### Finding the biaxial strain in the (0001) plane that sets the mean nearest-neighbour distance of CdTe (wurtzite)

Which biaxial strain in the (0001) plane gives CdTe (wurtzite) a mean nearest-neighbour distance of 2.7939 Å, within 0.0010 Å? Runs with PBEsol in GPAW are used to find it. Runs are available only at -1, -0.5, 0, +0.5 and +1 %.

The first setting is 0 %. It gives 2.8009 Å. The last result was too high. The next setting was chosen on the side indicated by a known effect. That effect is that stretching a crystal usually moves its atoms apart. With -1 %, the value is 2.7883 Å.

From a straight line through the last two runs, the target lies at about -0.56 %. At -0.5 %, the nearest setting, the result is 2.7944 Å. This is within the tolerance of the target, so the search stops.